# Matching a target minimum direct gap within a set of crystals of three elements

Our target is a minimum direct gap of 1.059 eV, within 0.100 eV, among 10 crystals of three elements. Candidates are calculated one at a time with HSE06@PBE in GPAW 26.7.0. We used structures that had previously been relaxed with PBE.

The table below gives the mean atomic mass of each candidate, which is known beforehand.

```
candidate  structure  mean atomic mass (u)
Ga2Ge2O7        C2/c                 36.06
LiBeAs        P4/nmm                 30.29
BaHfS3      P6_3/mmc                 82.40
MoSBr          F-43m                 69.30
LiNbO3        P4/mbm                 29.57
Ba2ZrS4       I4/mmm                 70.59
Hf3Si3N8          R3                 52.27
GeCO4          F-43m                 24.77
BaMgSe2         R-3m                 79.89
MgZn3O4         Amm2                 35.56
```

In earlier results for crystals of three elements, candidates with a higher mean atomic mass mostly had a smaller minimum direct gap, so we let the mean atomic mass steer the search. Calculating GeCO4 first, we find a minimum direct gap of 5.158 eV. Since the value is too high, the next candidate should have a higher mean atomic mass. We chose BaHfS3, with 82.40 u, and found 1.078 eV. The result falls within the tolerance, so this is the crystal the search was after.